Take BaO (NiAs type). Which biaxial strain in the (0001) plane gives it a density of 5.99 g/cm³, to within 0.01 g/cm³? We'll find out by running PBE in VASP. We can't pick any setting we like. We can run at -1, -0.5, 0, +0.5 and +1 %, and only there.

Start with 0 %. It comes out at 6.09 g/cm³.

The last value was too high. We know stretching a crystal usually lowers its density. That tells us the side to search. +1 % is next, and it gives 5.99 g/cm³. That is close enough to 5.99 g/cm³. The search is done after two runs.